**Searching crystals that contain sulfur for a target minimum direct gap**

Our goal is a minimum direct gap of 1.796 eV, within 0.090 eV, among 13 crystals that contain sulfur. We run HSE06 in VASP on one candidate at a time. Structure relaxation was done beforehand, using r2SCAN+rVV10.

For every candidate, the mean atomic mass is known beforehand and listed here.

| candidate | mean atomic mass (u) |
|---|---|
| ZrS2 (P6_3mc) | 51.8 |
| Mo2Te3S (Imm2) | 101.1 |
| GeBi4Te6S (P-3m1) | 142.2 |
| Pb4P2Te2S5 (R-3m) | 100.5 |
| Pb4As2Te2S5 (R-3m) | 107.2 |
| GeS (Pnma) | 52.3 |
| ZnSn4S5 (I4/mmm) | 70.1 |
| TiPt2S6 (P-31m) | 70.0 |
| Ga3AsSeS2 (Cm) | 61.0 |
| SnS (Cmcm) | 75.4 |
| MnPS3 (C2/m) | 36.4 |
| Mn2P2Se3S3 (R3) | 50.5 |
| Mo2Te2SeS (P3m1) | 93.0 |

For crystals that contain sulfur, earlier results suggest that the mean atomic mass and the minimum direct gap move in opposite directions: a higher mean atomic mass mostly means a smaller minimum direct gap. The choice of candidate follows this rule.

Our first candidate, Mn2P2Se3S3, gives a minimum direct gap of 2.598 eV.

Too high. We pick ZnSn4S5, whose mean atomic mass is higher at 70.1 u, and obtain 1.148 eV.

The last two results give a linear estimate of about 61.3 u for the mean atomic mass. Of the crystals still left, Ga3AsSeS2 is closest at 61.0 u. Its result is 0.812 eV.

The result for Ga3AsSeS2 breaks the rule of thumb, a reminder that the mean atomic mass is not the only factor. The search continues. To bring the result up, we choose ZrS2, whose mean atomic mass of 51.8 u is lower. Its result is 2.429 eV.

Fitting a straight line to the last two results gives a mean atomic mass of about 55.4 u. The best match left is GeS (52.3 u), which comes out at 1.766 eV.

This crystal meets the target of 1.796 eV within the tolerance, so we stop after five runs.